In this example we have 12 crystals that contain aluminium and want to find one whose band gap is 3.07 eV, within 0.10 eV. The band gap is calculated for one candidate at a time, using PBEsol in VASP. The table below lists the mean nearest-neighbour distance of all candidates, taken from calculations done earlier.

| candidate | mean nearest-neighbour distance (Å) |
|---|---|
| AlCoCu (Imma) | 2.4594 |
| AlGa4In3N8 (Pm) | 1.9641 |
| NaAlGe (half-Heusler) | 2.7323 |
| AlGa2SbN4 (P-4m2) | 1.9760 |
| Al2CoPt2 (Imm2) | 2.4730 |
| Al4Ag3AuO8 (Imm2) | 1.9555 |
| YAlSe3 (R-3c) | 2.5718 |
| AlGa5P6 (P31m) | 2.3533 |
| ScTaNbAlO8 (Cm) | 1.9019 |
| Al6Ni2Ru (P-3m1) | 2.4421 |
| Al3CuRu (I4mm) | 2.5567 |
| Al2InB3N6 (P31m) | 1.6625 |

To choose among the candidates, we rely on earlier results for crystals that contain aluminium. In those, a larger mean nearest-neighbour distance has mostly been accompanied by a smaller band gap. The first candidate is Al4Ag3AuO8, and the calculation gives a band gap of 0.90 eV. Since the result is too low, the next candidate should have a smaller mean nearest-neighbour distance. Al2InB3N6, at 1.6625 Å, gives 3.08 eV. That is close enough to 3.07 eV, which makes this crystal the one we wanted. We needed two runs to find it.